# Finding a crystal with a specified formation energy among crystals that contain titanium

The goal is a crystal with a formation energy of -2.808 eV/atom, within 0.090 eV/atom. The candidates are 13 crystals that contain titanium. We compute them one after another with PBE in Quantum ESPRESSO.

The table gives the mean nearest-neighbour distance of the candidates, taken from earlier calculations.

<table>
<tr><th>candidate</th><th>structure</th><th>mean nearest-neighbour distance (Å)</th></tr>
<tr><td>MgTi2O4</td><td>Cmcm</td><td>2.041</td></tr>
<tr><td>SrTiNbSnO6</td><td>F-43m</td><td>2.162</td></tr>
<tr><td>TiTa5C6</td><td>P-3m1</td><td>2.224</td></tr>
<tr><td>ZrTiSi2</td><td>P-6m2</td><td>2.553</td></tr>
<tr><td>TiNbN2</td><td>P3m1</td><td>1.975</td></tr>
<tr><td>ZrTi6N7</td><td>R-3m</td><td>2.139</td></tr>
<tr><td>Ti2SiGe</td><td>C2/m</td><td>2.615</td></tr>
<tr><td>Hf2TiPb3O9</td><td>P4/mmm</td><td>2.185</td></tr>
<tr><td>TiNbAl4Ru2</td><td>P-4m2</td><td>2.710</td></tr>
<tr><td>TiSiN</td><td>I4_1md</td><td>1.954</td></tr>
<tr><td>TiVW2O10</td><td>Pmm2</td><td>1.837</td></tr>
<tr><td>TiSi2O6</td><td>C222</td><td>1.650</td></tr>
<tr><td>Zr2HfTi2N5</td><td>I4/mmm</td><td>2.202</td></tr>
</table>

Previous results on crystals that contain titanium indicate that the formation energy is mostly higher where the mean nearest-neighbour distance is larger. The search relies on this trend.

We compute TiNbAl4Ru2 first and obtain -0.444 eV/atom.

The value lies above the target, so we move to a smaller mean nearest-neighbour distance. TiSiN has 1.954 Å and gives -0.488 eV/atom.

Since the value is above the target, we try TiSi2O6, with a smaller mean nearest-neighbour distance of 1.650 Å. This gives -2.861 eV/atom.

This lies within the tolerance, so this crystal is the one looked for.